Calculations with PET-OMat-S in UPET are used to find a suitable biaxial strain in the (0001) plane for Rb2PtC2 (P-3m1). The target is a mean nearest-neighbour distance of 2.2073 Å. The tolerance is 0.0030 Å. Only the settings -1.5, 0, +1.5 and +3 % are available for runs.

At 0 %, the first run gives 2.1883 Å.
The value so far is too low. Since stretching a crystal usually moves its atoms apart, the next setting is taken from the side this points to. That setting is +3 %. It gives 2.2269 Å.
A straight line through the last two runs reaches the target at about +1.5 %. The nearest available setting is +1.5 %. The run at +1.5 % gives 2.2075 Å.
This meets the tolerance. The workflow ends the search.